### Finding the biaxial strain in the (0001) plane at which NbMoSe3S (P3m1) reaches a chosen density

This part asks at which biaxial strain in the (0001) plane the density of NbMoSe3S (P3m1) comes to 6.252 g/cm³, with a tolerance of 0.030 g/cm³. To answer this, calculations were run with PBE+D3(BJ) in VASP 6.6.1. It should be kept in mind that runs are possible only at -3, -1.5, 0, +1.5 and +3 %.

The search starts at 0 %, where the result is 6.406 g/cm³.
Because stretching a crystal usually lowers its density, and the value at this point is too high, it makes sense to move to +1.5 %. This run gave 6.249 g/cm³.
With this value inside the tolerance, the search is finished.